### Looking through films with (100) faces for a given ionisation energy

We search 13 films with (100) faces for an ionisation energy of 5.59 eV, within 0.10 eV, calculating one candidate at a time with HSEsol in VASP 6.6.1. Before these calculations, we relax the crystal structures with a different method, PBEsol.

We know the band gap of every candidate from earlier calculations. The table shows them.

```
candidate,crystal structure,film,band gap (eV)
Mg2Si2SeO5(100),–,"12 Å, Se at the surface",1.80
Ag2Se(100),P2_12_12_1,9.0 Å,1.66
YSc2InN4(100),I-4m2,11.6 Å,1.93
In4AsPN2(100),–,"8 Å, As at the surface",1.59
BaZnSO(100),Cmcm,5.9 Å,3.22
SiGe(100),Pmma,"7.9 Å, H-capped",1.85
Ga3SbAs2(100),I-4m2,10.3 Å,1.15
Ti4SeO7(100),–,"12 Å, Se at the surface",2.21
Si5Ge(100),Imm2,"3.9 Å, H-capped",2.84
Al2O3(100),C2/m,11.5 Å,6.14
Mg2Si2SO5(100),–,"12 Å, S at the surface",3.68
TiGeO4(100),Pmn2_1,8.7 Å,3.85
Si2Sn(100),I4_1/amd,"4.1 Å, H-capped",2.00
```

Earlier results for films with (100) faces show that those with a larger band gap mostly have a higher ionisation energy. We use that to pick which candidate to try.

1. We begin with YSc2InN4(100) and get 4.33 eV.
2. Since we're below the target, we try Mg2Si2SO5(100), with its larger band gap of 3.68 eV. It gives 6.66 eV.
3. We take a linear estimate through the last two results: a band gap of about 2.88 eV. The best match left is Si5Ge(100), at 2.84 eV, which gives 5.56 eV.

That matches what we want, so this crystal is our answer.